The question was which of 10 crystals of space group I4/mmm that contain fluorine came to a density of states near the Fermi level of 0.35 states/eV per atom, within 0.01 states/eV per atom. Candidates were calculated one after the other with PBEsol in Quantum ESPRESSO. Known from previous calculations, the mean nearest-neighbour distance of the candidates was as follows.

| candidate | mean nearest-neighbour distance (Å) |
|---|---|
| Sr2Ti2Sb2OF2 | 2.402 |
| Au5Br4F | 2.514 |
| Sr2Ti2P2OF2 | 2.325 |
| Ca2Fe2S2OF2 | 2.231 |
| Ba2Ni2S2OF2 | 2.364 |
| Sr2Fe2S2OF2 | 2.310 |
| Ba2Fe2S2OF2 | 2.401 |
| Sr2Ti2As2OF2 | 2.351 |
| Sr2Ti2Bi2OF2 | 2.421 |
| Cu5Br4F | 2.347 |

The next candidate was chosen using earlier results for crystals of space group I4/mmm that contain fluorine, in which a larger mean nearest-neighbour distance mostly came with a lower density of states near the Fermi level. Run 1 was on Sr2Ti2Bi2OF2. The density of states near the Fermi level came to 0.39 states/eV per atom. Since the value was too high, the next candidate needed a larger mean nearest-neighbour distance. Au5Br4F, at 2.514 Å, was run and gave 0.35 states/eV per atom. Its result lay within the tolerance, so this was the crystal looked for. The search ended after two runs.